### Dependence of the band gap of AlGa3In2N6 (Cm) on the biaxial strain in the (001) plane

This section determines the biaxial strain in the (001) plane that brings the band gap of AlGa3In2N6 (Cm) to 2.027 eV, to within 0.007 eV, using HSE06@PBE as implemented in GPAW. Before these calculations, the structures had been relaxed with PBEsol. Calculations are available only at the settings -3, -1.5, 0, +1.5 and +3 %.

A first calculation at 0 % gives a value of 2.147 eV.
Since the result is too high and its dependence on the setting is not yet known, a second calculation is made at -1.5 %, giving 2.170 eV.
Because the last step increased the distance to the target, the direction is reversed, and the run at +3 % gives 2.025 eV.
That result is within the tolerance, and the search is complete after three runs.
If the results are interpolated, the setting that gives exactly 2.027 eV is about +2.95 %.